### Selecting from crystals that contain aluminium by band gap

We have 9 crystals that contain aluminium and want one with a band gap of 2.89 eV, give or take 0.10 eV. The band gap is calculated with PBEsol+D3(BJ), using GPAW, for one crystal at a time. The structures used here had already been relaxed with another method, PBEsol. We do know one thing in advance: the mean atomic mass of each candidate, listed below.

```
candidate     structure  mean atomic mass (u)
GaAlSb2            P3m1                  85.1
Al5Cu4Ag             Cm                  49.7
AlGa2As3           Imm2                  65.2
AlBiO4           P3_221                  50.0
AlBN2              P3m1                  16.5
AlGaIn2Se6           R3                  80.0
Al2BAs2P           P3m1                  40.9
Al4In6SbAs8P         P1                  77.4
AlHS2              Pnma                  23.0
```

For crystals that contain aluminium, earlier results give a useful rule: the mean atomic mass and the band gap mostly move in opposite directions, so a higher mean atomic mass points to a smaller band gap. We let this guide the search.

We start with AlGa2As3. Its band gap is 0.95 eV.

That is too low, so we turn to a crystal with a lower mean atomic mass: AlHS2, with 23.0 u. It gives 2.83 eV.

That is within the tolerance, so this crystal is the one we wanted.